Objective: find the strain along [010] under uniaxial stress at which the mean nearest-neighbour distance of Ca3GeS (Imma) reaches 2.760 Å, within 0.001 Å. Method: r2SCAN calculations in VASP. Calculations can be carried out for -4.5, -3, -1.5 and 0 % only, and at no other setting.

A first calculation at 0 % returns 2.778 Å.

The current value is too high. Since stretching a crystal usually moves its atoms apart, the next run uses -3 %. It gives 2.760 Å.

This satisfies the tolerance, so no further runs are needed. Total: two runs.